At which strain along [0001] under uniaxial stress does the maximum zone-centre phonon frequency without LO shift of SiC (P6_3mc) reach 917.8 cm⁻¹, within 1.0 cm⁻¹? Calculations with PBEsol in Quantum ESPRESSO are used to answer this question. Within this study, a crystal can be computed at -0.5, 0, +0.5 and +1 % only.

An initial run is made at +1 %, and it gives 895.1 cm⁻¹. The search began at the very edge of the available settings, and that first result fell short. The next step was therefore 0 %, and it produced 910.0 cm⁻¹. A straight line through the last two runs reaches the target at about −0.52 %. The nearest available setting is −0.5 %, which gives 917.3 cm⁻¹. This meets the target within the tolerance, and three runs were needed in all.